**Which strain along [110] under uniaxial stress gives ScF3 (ReO3 type) the wanted minimum direct gap**

Runs with HSE06 in Quantum ESPRESSO 7.5 were used to locate the strain along [110] under uniaxial stress at which the minimum direct gap of ScF3 (ReO3 type) equals 9.253 eV to within 0.005 eV. Before these calculations, the structures had been relaxed with PBEsol. Calculations can only be done at -3, -2, -1 and 0 %.

Starting at 0 %, the result is 9.311 eV.

The opening run was at the limit of the settings and gave too high a value. All other settings are therefore on the same side, and -2 % came next. It returned 9.254 eV.

That result is within the tolerance of the target, which ends the search.